What biaxial strain in the (110) plane puts the mean nearest-neighbour distance of ZnCu2SiTe4 (I-42m) at 2.573 Å? Within 0.003 Å is good enough. We try settings one by one with PET-OMat-S in UPET. Runs are possible at -3, -1.5, 0, +1.5 and +3 %. That's the full list.

At 0 %, the result is 2.591 Å. That's our starting point.

Right now we are too high. Here is the physics: stretching a crystal usually moves its atoms apart. That points to -1.5 %. The result is 2.572 Å.

This one is within the tolerance. So we are finished. It took two runs.

For exactly 2.573 Å, interpolation between the runs gives about -1.42 %.